Selecting from crystals of space group Imm2 on the basis of Young's modulus

Using MACE at the MACE-MPA-0+D3(BJ) level, we calculate the Young's modulus of 9 crystals of space group Imm2 one at a time until a value of 240.4 GPa, within 8.0 GPa, is found.

Previously computed values of the volume per atom are collected for all candidates in the following table.

```
candidate  volume per atom (Å³)
CdHg4Te5                   35.3
LuYAl2O6                   10.0
In2BP3                     20.2
Cd4HgTe5                   35.1
Be4CdTe4S                  22.5
Al4GaAs5                   22.8
Al2B3PN4                    8.7
MgHg4Te5                   34.9
Mg6SiGeSn                  22.0
```

In the case of crystals of space group Imm2, earlier work shows that a larger volume per atom is largely associated with a lower Young's modulus, and the search is steered accordingly. The initial calculation, for Be4CdTe4S, returns a Young's modulus of 83.9 GPa. The result is below the target, so Al2B3PN4, with a smaller volume per atom of 8.7 Å³, is calculated next and gives 295.9 GPa. The last two results, joined by a straight line, point to a volume per atom of about 12.3 Å³. Among the candidates left, LuYAl2O6 is nearest, with 10.0 Å³, and gives 229.7 GPa. On the basis of the results obtained and the rule guiding the search, the sought crystal is expected to have a volume per atom between 8.7 Å³ and 10.0 Å³. None of the remaining untested candidates falls within this interval, and the search therefore ends without a match after three runs. The closest result was obtained for LuYAl2O6, at 229.7 GPa.